The goal is to find the biaxial strain in the (110) plane at which the maximum zone-centre phonon frequency without LO shift of GaAs (zinc blende) comes to 219 cm⁻¹, give or take 2 cm⁻¹. The tool for this is GFN1-xTB, run in tblite. Runs were possible at a fixed set of values, namely -1, 0, +1 and +2 %.

The search begins at 0 %, which gives 213 cm⁻¹. So far the value is too low. To learn which way to move, we also run at +2 %. That gives 209 cm⁻¹.

The change went the wrong way. The next run reverses course to −1 %. It returns 222 cm⁻¹. The search ends without a match. Settings −1 % and 0 % are neighbours, and the target of 219 cm⁻¹ lies between their results. Neither result is within the tolerance, though. The closer of the two is −1 %, at 222 cm⁻¹. A straight line between them would reach the target at about −0.7 %.

Here are all the runs, in the order they were carried out.

\begin{tabular}{lr}
\hline
strain (\%) & max. phonon at Γ, no LO shift (cm⁻¹) \\
\hline
0 & 213 \\
2 & 209 \\
-1 & 222 \\
\hline
\end{tabular}